Effective hole mass among crystals that contain zirconium

Task: pick out, from 10 crystals that contain zirconium, one with an effective hole mass of 1.04 mₑ (within 0.04 mₑ). The effective hole mass comes from PBEsol runs in Quantum ESPRESSO, one crystal per run. Below is the band gap for each candidate. These values come from earlier calculations.

\begin{tabular}{lrr}
\hline
candidate & structure & band gap (eV) \\
\hline
ZrBN2Cl & I-4m2 & 2.570 \\
ZrSi3C4 & Amm2 & 0.825 \\
Zr3SnC4 & P-43m & 0.312 \\
Ca2ZrO4 & I4/mmm & 3.022 \\
ZrSnPb2O6 & Pmm2 & 2.286 \\
ZrSO & P2\_13 & 2.362 \\
Zr3TiO8 & I-42m & 3.429 \\
Ca4ZrO6 & R-3c & 3.515 \\
CaSc2ZrO6 & R32 & 3.158 \\
Zr2SiGeO8 & I-4 & 4.091 \\
\hline
\end{tabular}

For crystals that contain zirconium, earlier results link band gap and effective hole mass. Where the band gap is larger, the effective hole mass is mostly larger too. That steers the search.

Our first choice is Zr3TiO8. The calculation gives 1.59 mₑ. A smaller band gap should bring the value down. So we try ZrSO, at 2.362 eV. The result is 0.63 mₑ. Drawing a straight line through the last two results suggests a band gap of about 2.818 eV. Next is Ca2ZrO4, which comes nearest with 3.022 eV. It returns 1.36 mₑ. A straight line through the last two results puts the target at a band gap of about 2.733 eV. Of the candidates left, ZrBN2Cl comes nearest, at 2.570 eV, and it gave 1.06 mₑ. This is the crystal we were looking for.